Finding the pressure that gives SrHfP2 (R-3m) a chosen volume per atom

We want the pressure at which SrHfP2 (R-3m) has a volume per atom of 21.845 Å³, give or take 0.020 Å³, and find it with PBEsol in the unnamed plane-wave code. We can run calculations at 0, 0.5, 1, 1.5 and 2 GPa and at no other settings.

The search begins with a run at 2 GPa, giving 21.364 Å³. So far the result is too low, and we know that pressure lowers the volume per atom. That points to 1.5 GPa as the next setting. It gives 21.482 Å³. On a straight line through the two most recent points, the target would be met at about -0.04 GPa. The closest available setting, 0 GPa, gives 21.858 Å³. That is within the tolerance, and the search is complete.